To determine which of 10 crystals of space group F-43m has a minimum direct gap of 1.90 eV (tolerance 0.10 eV), successive PBEsol calculations were performed in GPAW, one candidate at a time. For reference, the previously calculated formation energy of each candidate is given in the table.

| candidate | formation energy (eV/atom) |
|---|---|
| CsRbTlSbCl6 | -1.40 |
| Al2AsP | -0.50 |
| CsRbZrI6 | -1.46 |
| MgSc4ZnSe8 | -1.49 |
| MgSc4ZnS8 | -1.74 |
| MgSc4ZnO8 | -3.17 |
| BaZrTiSnO6 | -2.81 |
| SrZrHfPbO6 | -2.93 |
| ScBSF4 | -2.30 |
| LiAlCo4Se8 | -0.49 |

The selection relied on a trend seen in earlier results for crystals of space group F-43m, in which a higher formation energy usually accompanies a smaller minimum direct gap. The first candidate, MgSc4ZnO8, gave a minimum direct gap of 3.56 eV. To lower the value, a candidate with a higher formation energy was selected. MgSc4ZnS8, with -1.74 eV/atom, gave 0.88 eV. A linear estimate based on the two latest results puts the target near a formation energy of -2.28 eV/atom. The nearest remaining candidate is ScBSF4, with -2.30 eV/atom, which yielded 1.95 eV. This crystal thus satisfies the target of 1.90 eV and concludes the search.